Here the goal is a mean nearest-neighbour distance of 2.3000 Å for Si11Sn (Cm), within 0.0030 Å, and the setting to vary is pressure. All runs use PBE in VASP. Settings other than 0, 2, 4, 6 and 8 GPa could not be run, so only those values are covered.

The first run, at 4 GPa, gives 2.3322 Å. So far the result is too high, and pressure usually brings the atoms closer together. That points to 8 GPa, and running it gave 2.3009 Å. With that, the target is met within tolerance and no further runs are needed.